Goal: find, among 10 crystals that contain hydrogen, a crystal whose density of states near the Fermi level is within 0.005 states/eV per atom of 0.169 states/eV per atom. The density of states near the Fermi level of each candidate is calculated separately with revTPSS in VASP. Lattice parameters and atomic positions were fixed at the values from a PBEsol relaxation.

The following table gives the known mean atomic mass of every candidate.

| candidate | mean atomic mass (u) |
|---|---|
| BaInCuH6 (F-43m) | 35.75 |
| CsTlH2 (R-3m) | 84.83 |
| SrAl2H2 (P-3m1) | 28.72 |
| Tl4NiPtH4 (P4/mmm) | 107.53 |
| BaGaCuH6 (F-43m) | 30.74 |
| BaAlCuH6 (F-43m) | 25.99 |
| Ag2PtH2 (Immm) | 82.57 |
| SrGa2H2 (P-3m1) | 45.82 |
| SrIn2H2 (P-3m1) | 63.86 |
| InH2F (P4/mmm) | 33.96 |

Earlier results show a trend for crystals that contain hydrogen. Those whose mean atomic mass is higher mostly have a higher density of states near the Fermi level, and this guides the selection.

We start with BaInCuH6: 0.120 states/eV per atom. Below target, so the search moves to SrIn2H2, with a higher mean atomic mass (63.86 u), and obtains 0.056 states/eV per atom. The result for SrIn2H2 moved away from the target, against the rule of thumb, so the mean atomic mass is not all that counts. The search continues. Since the value is below the target, the next candidate has a higher mean atomic mass: Tl4NiPtH4 at 107.53 u, giving 0.213 states/eV per atom. That is too high, so a crystal with a lower mean atomic mass comes next: CsTlH2, with a mean atomic mass of 84.83 u. It gives 0.167 states/eV per atom. This value matches the target of 0.169 states/eV per atom within the tolerance, so the search ends with this crystal.